Dependence of the in-plane stress of Ga2In4AsP5 (Pm) on biaxial strain in the (100) plane

The biaxial strain in the (100) plane required for Ga2In4AsP5 (Pm) to have an in-plane stress of 1.74 GPa, within a tolerance of 0.20 GPa, is found through a series of PET-OMAD-S calculations in UPET. Runs can be carried out at -2, -1, +1 and +2 %, and at no other setting.

A first calculation at +1 % yields 0.86 GPa.

It is known that more stretching needs more tensile stress. As the result so far is too low, the search moves to +2 %, where the value is 1.68 GPa. The target of 1.74 GPa is thereby met within the tolerance, and the search ends after two runs.